## Search over share of Sn replaced by Si for a target density of states near the Fermi level in Sn (I4_1/amd)

At what share of Sn replaced by Si does the density of states near the Fermi level of Sn (I4_1/amd) come to 0.440 states/eV per atom, within 0.007 states/eV per atom? To answer this, we carried out PBE calculations with FLEUR. We did not relax the structures again. They had already been relaxed with PBEsol. The setting can take only the values 0, 25, 50, 75 and 100 %, and no other values were available for the calculations.

The first run, at 50 %, gives 0.383 states/eV per atom.
This falls short of the target. A second run, at 100 %, is needed to see which way the value moves, and it gives 0.321 states/eV per atom.
The linear estimate based on the last two runs is about 4 %. At 0 %, the nearest setting available, the result is 0.455 states/eV per atom.
Now the target is enclosed by the runs at 0 % and 50 %, and the next run is placed between them, at 25 %. It gives 0.436 states/eV per atom.
The value at 25 %, 0.436 states/eV per atom, is within the tolerance of the target, so the search stops here after four runs.